Setting the mean nearest-neighbour distance of LiMgP (half-Heusler) by way of the share of P replaced by As

We look for the share of P replaced by As that brings the mean nearest-neighbour distance of LiMgP (half-Heusler) to 2.5833 Å (tolerance 0.0040 Å), calculating with PBEsol in VASP. Keep in mind that runs are restricted to 0, 25, 50, 75 and 100 %.

Run one is at 75 % and yields 2.6264 Å. That is too high. One run alone does not tell which way to go, so the next is at 25 %. It gives 2.5973 Å. Drawing a straight line through the last two results gives roughly 1 %. The nearest setting we can use is 0 %, and it gives 2.5845 Å. This meets the target, and we stop.